# Crystals of three elements screened for a target effective electron mass

Task: among 13 crystals of three elements, find one with an effective electron mass of 0.27 mₑ ± 0.02 mₑ. Candidates are calculated one by one with LDA in GPAW 26.7.0. Relaxation of the structures had been done with PBE in advance. From earlier calculations, the minimum direct gap is available for every candidate. These values are tabulated below.

| candidate | structure | minimum direct gap (eV) |
|---|---|---|
| AlGa2N3 | P3m1 | 2.3 |
| Zr2GeO6 | C222 | 4.4 |
| ZnHg2Te3 | C2 | 0.8 |
| Ge2TeS | Pm | 0.4 |
| SrMgBr4 | R-3m | 2.8 |
| Si3Pb2C5 | C2 | 2.0 |
| Sr3Se2S | P-6m2 | 2.4 |
| Si2GeO6 | C2 | 4.6 |
| ZrHfO4 | P-4m2 | 4.2 |
| ZrSiC2 | R3m | 1.0 |
| SrMgCl4 | R-3m | 3.9 |
| Ga8As3P5 | Pm | 0.8 |
| Mg3HgS4 | P3m1 | 1.0 |

In earlier results for crystals of three elements, the effective electron mass is mostly larger where the minimum direct gap is larger. This was taken as a guide for the search among crystals of three elements. ZrHfO4 is calculated first: 0.83 mₑ. This is too high, so a crystal with a smaller minimum direct gap is taken next: Ge2TeS, with 0.4 eV. It gives 0.26 mₑ. This matches the target within the tolerance, and the search ends with this crystal.